This section searches for the share of Li replaced by Na that gives LiLuRhSb (F-43m) a lattice parameter b of 4.632 Å, with a tolerance of 0.007 Å. All runs use PBEsol, as implemented in VASP 6.6.1. Calculations are available only at 0, 33.3, 66.7 and 100 %.

At 0 %, the first run yields 4.589 Å. With the extreme setting already giving too low a value, only settings in one direction are left to test. Next is 66.7 %, with a result of 4.675 Å. A straight line through the two latest runs meets the target at roughly 33 %. The next run is therefore at 33.3 %, the nearest available setting, giving 4.630 Å. The target value 4.632 Å is reached within the tolerance, which ends the search.